This section records a search among 12 films with (11-20) faces for one with an ionisation energy of 5.28 eV, with a tolerance of 0.10 eV. Candidates are calculated one after another with PBE0@PBE using GPAW 26.7.0. All crystal structures were relaxed beforehand with PBE. Previous calculations give the band gap for each of the candidates. These values are set out in the table that follows.

| candidate | crystal structure | film | band gap (eV) |
|---|---|---|---|
| Al2SbAs(11-20) | R3m | 10.6 Å | 1.73 |
| CdHgS2(11-20) | R3m | 10.5 Å | 2.42 |
| YAlO3(11-20) | R-3c | 10.6 Å | 6.38 |
| LiTaO3(11-20) | R3c | 5.2 Å | 6.31 |
| Si3Ge(11-20) | P3m1 | 11.7 Å, H-capped | 2.37 |
| Pb2SeS(11-20) | R-3m | 8.6 Å | 2.53 |
| ZnCdSe2(11-20) | P3m1 | 8.4 Å | 3.24 |
| AlIn2AsP2(11-20) | P3m1 | 8.3 Å | 2.69 |
| Cs2O(11-20) | R-3m | 12.8 Å | 2.53 |
| Zn3CdSe2S2(11-20) | P3m1 | 10.0 Å | 3.31 |
| InAlSb2(11-20) | R3m | 4.5 Å | 2.43 |
| NaBiF4(11-20) | R-3m | 6.2 Å | 5.98 |

For films with (11-20) faces, previous results indicate that the band gap and the ionisation energy tend to rise together, a larger band gap mostly accompanying a higher ionisation energy. The next candidate is chosen with this in mind.

Beginning with NaBiF4(11-20), the result is 8.01 eV. Since the result exceeds the target, Pb2SeS(11-20) is chosen next for its smaller band gap of 2.53 eV. Its value is 5.50 eV. A linear estimate based on the last two results puts the required band gap at about 2.23 eV. The nearest candidate left is Si3Ge(11-20), with 2.37 eV, and the calculation gives 5.23 eV. That is within the tolerance: Si3Ge(11-20) gives 5.23 eV, and three runs were needed in all.